# The biaxial strain in the (001) plane at which Al3AsP2 (Imm2) reaches the wanted band gap

In this part we want to find the biaxial strain in the (001) plane at which the band gap of Al3AsP2 (Imm2) reaches 2.26 eV, within 0.01 eV. To answer this we ran calculations with GLLB-SC in GPAW 26.7.0. The geometries were relaxed first, using LDA, and then kept fixed for these calculations. Our choice was restricted to the settings we could actually run, which were 0, +0.8, +1.6 and +2.4 %.

The run at 0 % comes out at 2.52 eV. The value from the first run, at the extreme setting, was too high. With only one direction left to go, we moved on to +1.6 %. This run gave 2.38 eV. From a straight line through the last two runs we expect the target at about +2.97 %. The nearest setting is +2.4 %, giving 2.26 eV. We stopped here, since this result is within the tolerance. In total the search took three runs.